The task is to find, among 15 crystals of space group R3m, one with a band gap of 4.6 eV within 0.1 eV. Candidates are calculated one after another using PBEsol in GPAW. Structural relaxation was done beforehand, with LDA. The table below lists the mean atomic mass of each candidate, which is already known.

| candidate | mean atomic mass (u) |
|---|---|
| Be3CdSe3S | 51.05 |
| ZrSnPb2O6 | 72.03 |
| BaCaPt3O8 | 68.51 |
| Co3Au3Sn2 | 125.64 |
| MgHgSe2 | 95.71 |
| Zn3CdSe3S | 72.19 |
| BiSb | 165.37 |
| HfSi3O8 | 32.56 |
| ScNbCo2Bi2 | 112.28 |
| InAlN2 | 42.45 |
| MgPbS2 | 73.91 |
| CaPt3PbO8 | 73.89 |
| HfSi2N4 | 41.53 |
| MnZnTe2 | 93.88 |
| SnPbSb2 | 142.36 |

Earlier results for crystals of space group R3m show that those with a higher mean atomic mass mostly have a smaller band gap, and we use this to guide the choice. We start with Co3Au3Sn2. Its band gap is calculated to be 0.0 eV. The value lies below the target, and the next choice is therefore HfSi3O8, with a lower mean atomic mass of 32.56 u. Its result is 4.6 eV. This crystal meets the requirement, so no further candidates need to be checked.